This section searches 14 crystals that contain nickel for a crystal with a density of 10.08 g/cm³, allowing a deviation of 0.20 g/cm³. Calculations with PBE in VASP 6.6.1 are carried out for one candidate after another. For all candidates, the mean atomic mass is available in advance, as shown below.

```
candidate      structure  mean atomic mass (u)
Ni3Ag2Sn2           C2/m                  89.9
Fe2CoNi3Pt2         C2/m                  92.1
NiRuSi2           Pmc2_1                  54.0
LiNiP             P4/nmm                  32.2
CdNiSb4           P2_1/c                 109.7
LaNiHgSi            Cmmm                 106.6
Ni3Ag2AuSn2         Pmm2                 103.3
YHfCoNi           Pmc2_1                  96.3
Al2Ni3Sb2             Cm                  67.7
Ni3Pd               R-3m                  70.6
Ti2CoNiPd2Si2         Pm                  60.3
Ni4Si3Ge              Pm                  49.0
Ni3IrSi2Ge2         I4mm                  71.2
NiO             P4_2/mmc                  37.3
```

In earlier results for crystals that contain nickel, those with a higher mean atomic mass mostly had a higher density. The search relies on this trend when choosing candidates. Starting with Fe2CoNi3Pt2, the search obtains a density of 12.19 g/cm³. Since the result is above the target, a crystal with a lower mean atomic mass is chosen next. This is Al2Ni3Sb2, whose mean atomic mass is 67.7 u, and its result is 6.91 g/cm³. A linear estimate from the last two results suggests a mean atomic mass of roughly 82.3 u. The closest remaining candidate is Ni3Ag2Sn2 (89.9 u), which yields 8.46 g/cm³. The interval from 89.9 u to 92.1 u is where, according to the results and the guiding rule, the mean atomic mass of the wanted crystal should lie. None of the candidates not yet computed falls inside it, and the search therefore ended without a result. Its closest approach was Ni3Ag2Sn2, at 8.46 g/cm³.